This section searches 10 crystals that contain cobalt for a formation energy of -0.1975 eV/atom, with a tolerance of 0.0300 eV/atom. Each candidate is calculated in turn with PBE using the unnamed code.

The following table reports the mean nearest-neighbour distance of each candidate from earlier calculations.

| candidate | mean nearest-neighbour distance (Å) |
|---|---|
| In4Co5NiAgPd (Pmm2) | 2.5665 |
| AlFe2Co (P4/mmm) | 2.5133 |
| MgCoAgSb (Pmn2_1) | 2.7011 |
| Co2Si (antifluorite) | 2.2831 |
| TiAl2CoAg2 (Amm2) | 2.6006 |
| La4CoPdO8 (C2/m) | 2.1453 |
| Al3Ga3CoNiPt2 (Pm) | 2.4805 |
| Co2Ni2SiGe3 (Pm) | 2.3260 |
| Co5Ni3Si2Ge2 (Pmm2) | 2.3334 |
| TiCo2Sn (Heusler) | 2.6374 |

For crystals that contain cobalt, earlier results indicate that the mean nearest-neighbour distance and the formation energy mostly rise together: a larger mean nearest-neighbour distance tends to accompany a higher formation energy. The choice of candidates follows this.

First, Co5Ni3Si2Ge2 is calculated, giving a formation energy of -0.2853 eV/atom.

To raise the value, the next candidate is Al3Ga3CoNiPt2, with a larger mean nearest-neighbour distance of 2.4805 Å. Its result is -0.6053 eV/atom.

Against the rule of thumb, the result for Al3Ga3CoNiPt2 lies further from the target. The mean nearest-neighbour distance alone does not determine the outcome, so the search proceeds. Because the result is too low, TiAl2CoAg2 is calculated next. Its mean nearest-neighbour distance of 2.6006 Å is larger, and it yields -0.1062 eV/atom.

A straight line through the previous two results reaches the target at a mean nearest-neighbour distance of about 2.5786 Å. Calculating In4Co5NiAgPd, the closest remaining candidate at 2.5665 Å, gives 0.1777 eV/atom.

With In4Co5NiAgPd, the result moved away from the target. The mean nearest-neighbour distance is therefore not all that counts, and further candidates are needed. To bring the value down, the next candidate is AlFe2Co, with a smaller mean nearest-neighbour distance of 2.5133 Å. Its result is -0.2064 eV/atom.

This is the crystal that was looked for, and the search ends.